**Matching a target ionisation energy within single layers**

Among 12 single layers, the aim is to find one whose ionisation energy is 6.28 eV, within 0.10 eV. Each candidate is calculated in turn with PBE using SIESTA 5.4.2. For each candidate, the band gap is already known from earlier calculations:

\begin{tabular}{lr}
\hline
candidate & band gap (eV) \\
\hline
ZrHfTiSe6 & 0.197 \\
CdCl2 & 4.074 \\
ZrSn3S8 & 0.725 \\
Bi2TeSe2 & 1.101 \\
Al2SeS & 2.143 \\
Pb2SO & 1.345 \\
BTeCl & 2.539 \\
BiSbBr6 & 2.560 \\
MnCl2 & 1.968 \\
MgHgCl4 & 2.932 \\
SnPbBr4 & 2.324 \\
YCl3 & 4.994 \\
\hline
\end{tabular}

In earlier results for single layers, band gap and ionisation energy have mostly risen together, a larger band gap going with a higher ionisation energy. This helps decide which candidate to try. For the first candidate, SnPbBr4, the result is 6.64 eV. Too high, so MnCl2 is tried next, with a smaller band gap of 1.968 eV. Its result is 6.33 eV. With this result the target is met, and the search among the crystals is complete.